### Finding the biaxial strain in the (0001) plane that sets the mean nearest-neighbour distance of Ga2Ge2Te5 (P-3m1)

The aim is to find the biaxial strain in the (0001) plane at which Ga2Ge2Te5 (P-3m1) has a mean nearest-neighbour distance of 2.861 Å within 0.002 Å, using rev-vdW-DF2 calculations in VASP. Runs are available only at -1.6, -0.8, 0, +0.8 and +1.6 %.

Run 1 at 0 %: 2.843 Å. Because stretching a crystal usually moves its atoms apart, a value that is too low calls for a move toward +1.6 %. That run gives 2.862 Å. This is within the tolerance, and the search ends. Linear interpolation between the runs places the exact value of 2.861 Å at about +1.516 %.